The biaxial strain in the (001) plane is adjusted until the minimum direct gap of NaI (rock salt) lies within 0.01 eV of 3.64 eV. Each run uses PBEsol as implemented in VASP 6.6.1. The available runs cover the settings -1.2, 0, +1.2 and +2.4 %. No other setting can be run.

A first calculation is made at 0 %. It yields 3.60 eV. This value is too low. A single run does not show which way to go, so a second run is made at +2.4 %. It gives 3.49 eV. A linear estimate puts the target at roughly -0.9 %. The nearest setting, -1.2 %, gives 3.64 eV. This result lies within the tolerance, so the search ends here.